This record covers a search among 9 crystals of space group Pmm2 for a formation energy of -0.389 eV/atom within 0.070 eV/atom. The formation energy of each candidate was calculated individually, using r2SCAN in VASP 6.6.1.

Earlier calculations had given the following values of mean nearest-neighbour distance for the candidates.

| candidate | mean nearest-neighbour distance (Å) |
|---|---|
| Zr2TiTaSi4 | 2.6187 |
| In2CuAu4Sn | 2.7636 |
| HfVW2Si4 | 2.5455 |
| NbAg5Sn2 | 2.8688 |
| AlPt2Mo | 2.6905 |
| KScTi2O6 | 1.9533 |
| ZrTaSiGe | 2.6620 |
| WSnO5 | 1.8836 |
| GaInBiAs | 2.6221 |

For crystals of space group Pmm2, earlier results indicated that the formation energy was mostly higher where the mean nearest-neighbour distance was larger. The search made use of this.

Run one was done for Zr2TiTaSi4 and gave -0.490 eV/atom. Since the value fell short of the target, ZrTaSiGe was chosen for its larger mean nearest-neighbour distance of 2.6620 Å. The result was -0.341 eV/atom. This crystal matched the requirement, and the search ended after two runs.